Selection by volume per atom among crystals that contain oxygen

This section searches 14 crystals that contain oxygen for one whose volume per atom is 59.5 Å³, within 0.6 Å³. Each candidate is calculated separately with PBE+D3(BJ) in VASP 6.6.1. The candidates and their known mean atomic mass are listed below.

```
candidate         structure  mean atomic mass (u)
ZrO2               fluorite                  41.1
LiPb4O8                 P-4                  74.1
BaTiO3     cubic perovskite                  46.6
CuO               CsCl type                  39.8
SiO2              CdI2 type                  20.0
CdO               rock salt                  64.2
Ba7Ti8O24                P1                  44.3
In2O3                  Ia-3                  55.5
ZrO                  P4/nmm                  53.6
WBrCl3O                  P1                  64.3
Ba16O                 P-4m2                 130.2
HfPbO3     cubic perovskite                  86.7
PbO                    Pmmn                 111.6
LiTaO3                  R3c                  47.2
```

The choice was guided by a trend found in earlier results for crystals that contain oxygen: where the mean atomic mass is higher, the volume per atom is mostly larger as well.

The search begins with Ba7Ti8O24, which gives 13.5 Å³. This result is too low, so a crystal with a higher mean atomic mass is taken next: Ba16O, with 130.2 u. It gives 59.5 Å³. This crystal is therefore the one sought.